A computational search of crystals of three elements for a specified mean nearest-neighbour distance

The mean nearest-neighbour distance is to be calculated, candidate by candidate, for 9 crystals of three elements until one matches 2.3399 Å within 0.0300 Å. All runs use PET-OMat-S in UPET 0.3.1. Known values of mean atomic mass for the candidates are as follows.

| candidate | structure | mean atomic mass (u) |
|---|---|---|
| MoTe3O12 | P4/mmm | 41.92 |
| ZrSnO4 | Cmmm | 45.66 |
| MgMnTe2 | P-4m2 | 83.61 |
| SbNO | P2_1/c | 50.59 |
| ZnRu2Sn | P4/mmm | 96.56 |
| CdPbS2 | Cm | 95.93 |
| Na3ScF6 | P2_1/c | 22.79 |
| Ta3MoC4 | Pm-3m | 85.86 |
| Ni2AsBr | P-4m2 | 68.05 |

Among crystals of three elements, previous calculations indicate that those with a higher mean atomic mass tend to have a larger mean nearest-neighbour distance. The search uses this trend. The first candidate is ZnRu2Sn, with a mean nearest-neighbour distance of 2.6944 Å. To lower the result, the search moves to a lower mean atomic mass with Ni2AsBr (68.05 u), which gives 2.3328 Å. This crystal meets the target of 2.3399 Å within the tolerance, so the search stops here.